### Search for a volume per atom target among crystals of space group P31m that contain tin

Which of the 10 crystals of space group P31m that contain tin has a volume per atom of 25.720 Å³, to within 0.300 Å³? Calculations with GFN1-xTB in tblite answer this, taking one candidate at a time. The following table gives the known mean atomic mass of all candidates.

```
candidate  mean atomic mass (u)
SiGe8Sn3                  80.44
Ge18SnC5                  61.92
SiGe2Sn                   73.01
Si6GeSn5                  69.56
SiGe6Sn5                  88.12
Si5Sn                     43.19
Si5SnC6                   27.60
Si6Ge5Sn                  54.20
Si2GeSn                   61.88
Si5Ge4Sn3                 65.59
```

In earlier results for crystals of space group P31m that contain tin, the volume per atom mostly rises with the mean atomic mass: a higher mean atomic mass goes with a larger volume per atom. The candidates are chosen accordingly.

Si5SnC6 is calculated first. Its volume per atom is 11.574 Å³. The result falls short of the target. The next candidate has a higher mean atomic mass: SiGe8Sn3 (80.44 u), giving 25.939 Å³. This crystal is the one sought, and the search ends after two runs.